Which of 10 crystals that contain gallium has a shear modulus of 104.1 GPa, within 3.0 GPa? The shear modulus is calculated for one candidate at a time with PBEsol in VASP 6.6.1.

The formation energy of each candidate has been calculated before. The table that follows reports these results.

| candidate | structure | formation energy (eV/atom) |
|---|---|---|
| LuGaO3 | cubic perovskite | -2.425 |
| YSc2GaN4 | R-3m | -1.492 |
| GaIn2As3 | I-4m2 | -0.215 |
| AlGa2In2As5 | Imm2 | -0.271 |
| Ga2AsP | Pmn2_1 | -0.344 |
| Al2Ga2InAs5 | R3m | -0.319 |
| Al2GaIn2Sb5 | R3m | -0.078 |
| GaIn4As5 | I-4 | -0.215 |
| GaAuO2 | P6_3/mmc | -1.248 |
| AlGa2AsN2 | Imm2 | -0.466 |

Among crystals that contain gallium, a higher formation energy has in earlier results mostly gone together with a lower shear modulus. The search draws on this tendency.

The search starts with AlGa2In2As5. The result is 34.3 GPa.

Too low a result points to a crystal with a lower formation energy. The choice is LuGaO3, with -2.425 eV/atom. It yields 104.3 GPa.

The tolerance is satisfied. The search ends with this crystal.